The lattice parameter c of Sc3In2N5 (I4/mmm) is to be brought to 23.123 Å (tolerance 0.070 Å) by varying the share of In replaced by Al. Each run uses PET-OMat-S in UPET 0.3.1. Available settings for the runs: 0, 25, 50, 75 and 100 %. No other values can be run.

Run 1, at 100 %, gives 21.767 Å. The starting setting was the end of the available range, and its value was too low. The search can move in one direction only. Next: 50 %, giving 22.372 Å. Same direction, further: run at 0 %, giving 23.098 Å. The target was 23.123 Å, and this result is within tolerance. Done.

The table gives every run in order of execution.

<table>
<tr><th>share replaced (%)</th><th>c (Å)</th></tr>
<tr><td>100</td><td>21.767</td></tr>
<tr><td>50</td><td>22.372</td></tr>
<tr><td>0</td><td>23.098</td></tr>
</table>